Finding the pressure that gives BaCaZr2O6 (P4/mmm) a chosen density

Here the density of BaCaZr2O6 (P4/mmm) should come out at 5.16 g/cm³, within 0.02 g/cm³. The unknown is the pressure. We search for it with PET-OMat-S runs in UPET 0.3.1. The available settings are 0, 3, 6 and 12 GPa. No others can be run.

At 6 GPa, the starting point, the value is 5.36 g/cm³.

So far the value is too high. Since pressure raises the density, the search moves to 3 GPa. The result is 5.26 g/cm³.

On a straight line through the last two results, the target lies at about 0.0 GPa. At 0 GPa, the nearest available setting, we get 5.16 g/cm³.

The result falls within the tolerance. No further runs are needed.